## Solving for biaxial strain in the (100) plane at a prescribed in-plane stress of SrSnO3 (Imma)

Task: find the biaxial strain in the (100) plane at which SrSnO3 (Imma) has an in-plane stress of -4.8 GPa (tolerance 0.7 GPa). Method: PBEsol, in VASP. The admissible settings are -2, -1, +1 and +2 %, and no others.

First result, at +1 %, is 3.0 GPa. It is known that more stretching needs more tensile stress. With the value too high, the search moves to -1 %, which gives -3.3 GPa.

Since the last step did not go far enough, the next run is further on, at -2 %. Result: -6.9 GPa. Search ended without a match. Adjacent settings -2 % and -1 % bracket -4.8 GPa, yet neither is within the tolerance. The nearer result is that of -1 %, -3.3 GPa. By linear interpolation, the target would be reached at about -1.4 %.